The question is which of 9 crystals that contain lead has a longitudinal speed of sound of 6.500 km/s, within 0.100 km/s. The longitudinal speed of sound is calculated for one candidate at a time with MACE-MPA-0 in MACE. Earlier calculations already give the mean nearest-neighbour distance for every candidate. These values are collected in the following table.

```
candidate     structure  mean nearest-neighbour distance (Å)
Ge3PbO8            C2/m                               1.9388
NbAlPb2O6        P4/mmm                               2.1176
Pb4TeS3           Pm-3m                               3.0927
TaPbAsO6           P312                               1.9731
SrY4PbO8           Amm2                               2.2958
Cs4GePb3Br12      Im-3m                               3.1738
SrPbO2           P4/mmm                               2.5962
Ge2PbC              R3m                               2.1856
ZrTiPb2O6          Amm2                               2.0272
```

For crystals that contain lead, earlier results suggest that a larger mean nearest-neighbour distance mostly goes with a lower longitudinal speed of sound, and the choice of candidates follows this.

Starting with Ge2PbC, the longitudinal speed of sound is 3.477 km/s.

The value falls short, so I move to Ge3PbO8, where the mean nearest-neighbour distance is smaller (1.9388 Å). It gives 6.479 km/s.

The search is complete after two runs, since this crystal is the one that was looked for.